# Target volume per atom of TiGeO4 (P-3m1): scan over strain along [11-20] under uniaxial stress

Calculations with rigid-ion Morse in LAMMPS 22 Jul 2025 were run for TiGeO4 (P-3m1) to find the strain along [11-20] under uniaxial stress giving a volume per atom of 22.119 Å³, within 0.006 Å³. The available settings were 0, +0.75, +1.5 and +2.25 %, and no runs were made at other values.

A first run was made at 0 %. It gave 22.001 Å³. The next setting followed from physics: stretching a crystal usually gives it more volume. As the value was too low, we ran +0.75 %, which gave 22.044 Å³. A straight line through the last two runs reached the target at about +2.06 %. The nearest available setting was +2.25 %, which gave 22.120 Å³. This met the requirement, and no further runs were made.